### Tuning the volume per atom of Ga4SbAs2P (Pm) by biaxial strain in the (100) plane

Target: a volume per atom of 24.38 Å³ for Ga4SbAs2P (Pm), with a tolerance of 0.03 Å³. The setting to vary is the biaxial strain in the (100) plane, and the calculations use PET-OMat-S in UPET. The settings available for the runs are -1.5, -1, -0.5 and 0 %, and no others.

First setting: 0 %. Result: 24.57 Å³. So far the result is too high. We know that stretching a crystal usually gives it more volume, so the next run uses −0.5 %. It gives 24.39 Å³. That result is close enough to the target of 24.38 Å³, and we stop after two runs.